# The density of states near the Fermi level of SrCa6Cd (P4/mmm) as a function of biaxial strain in the (001) plane

We want to find the biaxial strain in the (001) plane at which SrCa6Cd (P4/mmm) has a density of states near the Fermi level of 1.135 states/eV per atom, to within 0.006 states/eV per atom. The calculations use PBEsol in VASP. Calculations can be done at -1.6, -0.8, 0, +0.8 and +1.6 % and at no other settings.

Our first calculation is at 0 %, and it gives 1.065 states/eV per atom. The value is too low, and one run alone does not show the direction, so we add a run at +0.8 %. Result: 1.035 states/eV per atom. Going by a straight line through the two latest runs, the target sits at about −1.87 %. We run at −1.6 % and obtain 1.138 states/eV per atom. That meets the target, so we stop after three runs.

All runs so far, listed in the order they were done:

```
strain (%)  DOS within 0.2 eV of the Fermi level (states/eV per atom)
0                                                               1.065
0.8                                                             1.035
−1.6                                                            1.138
```